We seek, among 9 crystals of four elements, a crystal whose effective electron mass is 0.521 mₑ to within 0.004 mₑ. Each candidate is calculated in turn using PBEsol in VASP 6.6.1. These calculations start from structures relaxed with r2SCAN.

Values of band gap for the candidates, known from earlier calculations, are given in the table.

| candidate | band gap (eV) |
|---|---|
| HfSi2GeO8 (P3m1) | 4.1 |
| Ba3GaPO7 (P6_3mc) | 3.3 |
| BaSrZr2O6 (Pmm2) | 3.2 |
| Ba2LaSbO6 (C2/m) | 4.1 |
| HfAl2SnO6 (P4/mmm) | 1.5 |
| Zn2Ge2AsP3 (C2) | 1.0 |
| Ba2SrTi3O9 (P-3m1) | 1.7 |
| HfAl2PbO6 (P4/mmm) | 2.1 |
| La2YAl3O9 (P4/mmm) | 3.2 |

For crystals of four elements, earlier results indicate that the effective electron mass is mostly larger where the band gap is larger. The choice of candidates follows this trend.

A first calculation, for Zn2Ge2AsP3, yields an effective electron mass of 0.219 mₑ.

The result falls short of the target. We therefore choose Ba2LaSbO6, whose band gap is larger (4.1 eV), and obtain 0.520 mₑ.

At 0.520 mₑ, Ba2LaSbO6 fulfils the condition, and the search is complete after two runs.